### Searching crystals that contain magnesium for a target bulk modulus

Among 12 crystals that contain magnesium, we searched for one with a bulk modulus of 60.1 GPa, within 5.0 GPa, calculating the bulk modulus with PBEsol in Quantum ESPRESSO 7.5 for one candidate at a time. Prior calculations supplied the formation energy for the candidates, which is tabulated as follows.

```
candidate  structure  formation energy (eV/atom)
MgGeAs2        I-42d                     -0.2307
MgSiS3           R-3                     -0.9139
Mg2AuAs      Heusler                     -0.4366
Mg2TiGeO6         R3                     -2.6111
MgZn3Se4       I-42m                     -0.7909
MgS        rock salt                     -1.4974
Mg2ZnO3       I4/mmm                     -2.3161
MgCN2           R-3m                     -0.6831
MgZn2O3         P3m1                     -1.8619
BaMg2As2       P-3m1                     -0.9516
CaMgO4        P2_1/c                     -1.8716
LiMg       CsCl type                     -0.0657
```

The selection relied on a trend observed earlier for crystals that contain magnesium: where the formation energy was higher, the bulk modulus was mostly lower.

We began with Mg2ZnO3, which gave 167.8 GPa.

As the result was too high, MgGeAs2 followed, with a higher formation energy of -0.2307 eV/atom. It gave 56.9 GPa.

The search among crystals ended here, as this candidate matched the target within the tolerance.